We want to find the biaxial strain in the (0001) plane at which the minimum direct gap of WMoTe4 (P-3m1) comes to 1.040 eV, to within 0.010 eV, using LDA calculations in GPAW. Before these calculations, the structures had already been relaxed with rev-vdW-DF2. The calculations can be done at -1.6, -0.8, 0, +0.8 and +1.6 % and at no other settings.

A first run at 0 % yields 0.904 eV. This is too low. A single run says nothing about which way the value moves, so we tried -1.6 % as well and got 1.038 eV. The value is within the tolerance, and we stopped the search at this point, after two runs in total.